Out of 17 crystals of space group P2_1/c we seek one whose formation energy is -0.623 eV/atom to within 0.100 eV/atom, computing the formation energy for one candidate at a time with PBE in Quantum ESPRESSO. Earlier calculations give the mean nearest-neighbour distance for every candidate, as the following table shows.

```
candidate  mean nearest-neighbour distance (Å)
CaBeS4                                  2.2699
HfSiO4                                  1.8404
TiNbO4                                  2.0040
Y2ZrHgO6                                2.1012
HfTiO4                                  1.9862
MgBeS4                                  2.2127
ZrHfO4                                  2.1040
SrBeS4                                  2.2843
Pt2SiGe                                 2.4630
TiVO4                                   1.9228
TaRuS4                                  2.3856
LiMoP2O8                                1.5950
TiO2                                    1.9101
ZrO2                                    2.0942
CuAgS2                                  2.3142
CuF2                                    1.9501
HfO2                                    2.0888
```

For crystals of space group P2_1/c, earlier results suggest that the mean nearest-neighbour distance and the formation energy mostly rise together. Candidates with a larger mean nearest-neighbour distance are therefore expected to have a higher formation energy. CuF2 is calculated first, and its formation energy is -1.494 eV/atom. The value is too low. We move to a larger mean nearest-neighbour distance and take ZrHfO4 (2.1040 Å), which gives -3.415 eV/atom. The rule of thumb fails for ZrHfO4, whose result moved away from the target. The mean nearest-neighbour distance is not all that counts, and further candidates are tried. Since the value is too low, the next crystal should have a larger mean nearest-neighbour distance. The choice is Pt2SiGe, at 2.4630 Å, and it yields -0.568 eV/atom. With this the search is complete. This crystal meets the target of -0.623 eV/atom within the tolerance.